The aim is to find which of 11 crystals that contain aluminium has a minimum direct gap of 2.99 eV, within 0.10 eV. The minimum direct gap is calculated for one candidate at a time with AM05 in SIESTA. The table below lists the volume per atom of every candidate, taken from earlier calculations.

<table>
<tr><th>candidate</th><th>volume per atom (Å³)</th></tr>
<tr><td>AlInSbAs (Pmm2)</td><td>29.01</td></tr>
<tr><td>AlInP2 (P-4m2)</td><td>23.18</td></tr>
<tr><td>AlGa2N3 (Cm)</td><td>11.17</td></tr>
<tr><td>AlSb (P4_2/mnm)</td><td>31.27</td></tr>
<tr><td>YAlN2 (P4/mmm)</td><td>12.00</td></tr>
<tr><td>Al2O3 (C2/m)</td><td>9.48</td></tr>
<tr><td>AlGa2P3 (I-4m2)</td><td>20.63</td></tr>
<tr><td>AlGaAu2S4 (I-4)</td><td>21.03</td></tr>
<tr><td>La2ScAlO6 (P-6m2)</td><td>14.26</td></tr>
<tr><td>Al6Cd4SO12 (I-43m)</td><td>15.28</td></tr>
<tr><td>Al5InSb6 (P31m)</td><td>30.50</td></tr>
</table>

Earlier results for crystals that contain aluminium show that those with a larger volume per atom mostly have a smaller minimum direct gap. This was used to guide the choice of the next candidate.

For the first candidate, Al2O3, the result is 4.74 eV.

Too high, so a crystal with a larger volume per atom is tried: AlGa2P3, at 20.63 Å³, which gives 1.76 eV.

A linear estimate from the last two results points to a volume per atom of about 16.03 Å³. The closest remaining candidate is Al6Cd4SO12, with 15.28 Å³, which gives 2.93 eV.

The result matches the target of 2.99 eV within the tolerance, so this crystal is the one sought.